Adjustment of biaxial strain in the (001) plane to obtain a given strain normal to the plane in BaAl4 (I4/mmm)

The aim is to find the biaxial strain in the (001) plane for which BaAl4 (I4/mmm) has a strain normal to the plane of 0.559 %, to within 0.100 %. Calculations with PET-OMAD-S, carried out in UPET, serve this purpose. For this purpose, computations are limited to the values -1.5, -0.75, +0.75 and +1.5 %.

An initial calculation at +0.75 % yields -0.368 %. The result so far is too low. The relation that a crystal that is stretched in a plane usually gets thinner across it determines the side on which the search continues, and the calculation at -1.5 % yields 1.072 %.

A straight line through the last two runs reaches the target at about -0.70 %. The nearest available setting is -0.75 %, which gives 0.527 %. The result is therefore close enough to the target of 0.559 %, and the search ends after three runs.